To see where the transverse strain of VB2 (P6/mmm) comes to -0.23 % within 0.03 %, I varied the strain along [1-100] under uniaxial stress and calculated each case with PBE in VASP 6.6.1. Runs are possible only at -1.6, -0.8, +0.8 and +1.6 %.

I started at -1.6 % and got 0.30 %.

The last result was too high, and since a crystal that is stretched in one direction usually shrinks across it, -0.8 % was the sensible next setting. That run gave 0.15 %.

A linear estimate from the two latest runs gives about +1.23 %. The nearest available setting is +1.6 %, and there the result was -0.28 %.

The target lies between the results at -0.8 % and +1.6 %, so I tried +0.8 %, which is between them. It gave -0.14 %.

I could not find a setting within the tolerance. The target, -0.23 %, lies between what I got for +0.8 % and for +1.6 %, which are next to each other in the list. +1.6 % is closer, with -0.28 %, and linear interpolation suggests the target would be reached near +1.31 %.